Worked example: the biaxial strain in the (100) plane at which WMoTe2S2 (Cm) reaches a given effective hole mass

For WMoTe2S2 (Cm) we seek the biaxial strain in the (100) plane that brings its effective hole mass to 1.34 mₑ, allowing a tolerance of 0.04 mₑ. The calculations are run with LDA in GPAW. The settings at which a run can be made are -0.75, 0, +0.75 and +1.5 %, and none besides.

Starting at 0 %, the result is 1.54 mₑ.

We are above the target, but with only one point we cannot say which way to move. A run at -0.75 % gives 1.92 mₑ.

This was a step in the wrong direction. A run at +0.75 %, on the other side, returns 1.33 mₑ.

This lies within the tolerance, so we are finished after three runs.